At which biaxial strain in the (010) plane does the strain normal to the plane of WMo3N2 (C2/m) reach -1.43 %, within 0.20 %? Calculations with SevenNet-l3i5 in SevenNet 0.13.0 answer this. Results can be obtained at -2, -1, +1 and +2 % only.

The search starts at -2 %. The result is 1.73 %.

So far the value is too high. It is known that a crystal that is stretched in a plane usually gets thinner across it. This points to +1 % as the next setting. The result is -0.81 %.

A straight line through the last two runs reaches the target near +1.7 %. The nearest available setting is +2 %, which gives -1.52 %.

This is within the tolerance. The search ends.